We determine the biaxial strain in its plane at which the minimum direct gap of WPCl (single layer) reaches 0.66 eV within 0.01 eV, using PBEsol calculations in GPAW. The accessible settings are limited to 0, +1, +2 and +4 %.

Starting from 0 %, the result is 0.87 eV.

Here the first setting, taken from one end of the range, gave too high a result. Consequently, the search moves to +2 %, which gives 0.77 eV.

From a straight line through the two latest results, the target lies near +4.2 %. We use +4 %, the closest setting, and obtain 0.66 eV.

This lies within the tolerance of the target, so the search ends after three runs.